# Searching among films that contain lead for a target ionisation energy

Calculations with PBEsol in VASP 6.6.1 are used to identify which of 11 films that contain lead has an ionisation energy of 7.596 eV, to within 0.090 eV. They are done one candidate at a time.

Earlier calculations give the mean nearest-neighbour distance for each candidate, as shown below.

```
candidate          crystal structure    film  mean nearest-neighbour distance (Å)
Li2GePbS4(100)                 I-42m   6.5 Å                                 2.35
SnPb4Se5(100)                 I4/mmm   8.6 Å                                 2.84
CdPbSeS(11-20)                   R3m   6.0 Å                                 2.54
PbO2(100)                     rutile   7.5 Å                                 2.14
PbTe(001)                  rock salt  12.9 Å                                 3.06
Sn2Pb3Te3Se2(010)               Imm2   6.3 Å                                 2.88
Sn4Pb2Te3Se3(110)               P2/m   3.8 Å                                 2.76
MgPbS2(010)                     Pmmn  11.4 Å                                 2.61
PbF2(111)                   fluorite  10.2 Å                                 2.48
Pb2SeS(100)                   P4/nmm   8.5 Å                                 2.79
Pb5TeSe4(110)                   C2/m   8.2 Å                                 2.84
```

The choice is guided by earlier results for films that contain lead, which show that those with a larger mean nearest-neighbour distance mostly have a lower ionisation energy.

For SnPb4Se5(100), taken first, the result is 4.479 eV.

This is too low, so a crystal with a smaller mean nearest-neighbour distance is chosen next: PbO2(100), with a mean nearest-neighbour distance of 2.14 Å. It gives 7.624 eV.

Since this is within the tolerance, this crystal is the one that was looked for.